## Biaxial strain in the (001) plane needed for a given density in MgZnSiO4 (Imma)

MgZnSiO4 (Imma): the biaxial strain in the (001) plane that gives a density of 4.41 g/cm³ within 0.01 g/cm³ is sought. Each run uses rigid-ion Morse in LAMMPS. Only -1.6, -0.8, 0, +0.8 and +1.6 % are open for calculation.

First run at 0 % gives 4.36 g/cm³. As stretching a crystal usually lowers its density, a value that is too low calls for a step toward -0.8 %. That run gives 4.38 g/cm³. A straight line through the last two runs reaches the target near -2.00 %. Nearest available setting -1.6 % gives 4.41 g/cm³. That meets the target of 4.41 g/cm³ within tolerance. Search closed after three runs.